A crystal with a chosen minimum direct gap from among crystals that contain gallium

The question here is which of 9 crystals that contain gallium has a minimum direct gap of 2.0 eV, within 0.1 eV. The minimum direct gap is calculated with r2SCAN+rVV10 in VASP, for one candidate at a time. It should be said that the structures were not relaxed in these calculations but had been relaxed beforehand with PBEsol. The mean atomic mass is already known for every candidate and is listed in the table below.

| candidate | structure | mean atomic mass (u) |
|---|---|---|
| ScGaN2 | P3m1 | 35.7 |
| Ga3InN4 | Pmn2_1 | 47.5 |
| GaAgSeS | Cc | 72.2 |
| Al3Ga2InSb6 | Cm | 88.8 |
| LuGa2InO6 | P-3m1 | 52.5 |
| ScAlGaN3 | P3m1 | 30.6 |
| AlGaIn2O6 | P-6m2 | 42.2 |
| GaInCu2O4 | P2/m | 47.0 |
| Ca2TaGaN4 | P4mm | 48.4 |

Earlier results for crystals that contain gallium show that those with a higher mean atomic mass mostly have a smaller minimum direct gap. This guides the choice among the candidates.

For the first candidate, GaInCu2O4, the minimum direct gap is found to be 0.9 eV. The value is below the target, and the next candidate is therefore ScAlGaN3, whose mean atomic mass of 30.6 u is lower. Its result is 2.5 eV. The last two results, read as a straight line, place the target at a mean atomic mass of about 35.7 u. This points to ScGaN2, the nearest of the remaining candidates at 35.7 u, which gives 1.9 eV. With this value inside the tolerance, the crystal in question has been found.